At which strain along [0001] under uniaxial stress does the band gap of SrSb2O6 (P-31m) come to 2.76 eV, to within 0.01 eV? This question is addressed through LDA calculations carried out in FLEUR. The geometries were not relaxed in the present calculations. They had been relaxed earlier with PBEsol. It should be noted that results can be obtained only at -3, -2, -1 and 0 %.

The initial run was made at -1 % and produced 2.82 eV.

As the value is too high and the direction of the dependence is not yet known, a second run followed at -3 %, with the result 2.76 eV.

This value agrees with the target of 2.76 eV within the tolerance, and the search ends here.